### Tuning the band gap of BP (wurtzite) through the biaxial strain in the (0001) plane

The task is to find the biaxial strain in the (0001) plane at which BP (wurtzite) has a band gap of 2.620 eV. A deviation of 0.010 eV is allowed. Each run uses PBE0 in PySCF. Before these calculations, all structures were relaxed with r2SCAN. Settings in between cannot be run. The allowed settings are -1, -0.5, 0, +0.5 and +1 %.

At 0 %, the first run gives 2.494 eV. The value falls short of the target. A second run is needed to see the trend. At +1 % we get 2.623 eV. The target of 2.620 eV is met at +1 %, with 2.623 eV. In total we made two runs.